LiNbO3 (R3c): volume per atom against pressure

For LiNbO3 (R3c), the volume per atom is to be brought to 10.83 Å³ within 0.01 Å³ by choosing the pressure. Runs use PBE in the unnamed plane-wave code. Calculations are limited to 0, 0.3, 0.7 and 1.5 GPa.

A first run is made at 0 GPa. It gives 10.90 Å³. So far the result is too high. It is known that pressure lowers the volume per atom. The search therefore moves to 0.7 GPa, which gives 10.83 Å³. The run at 0.7 GPa gives 10.83 Å³, which meets the target of 10.83 Å³.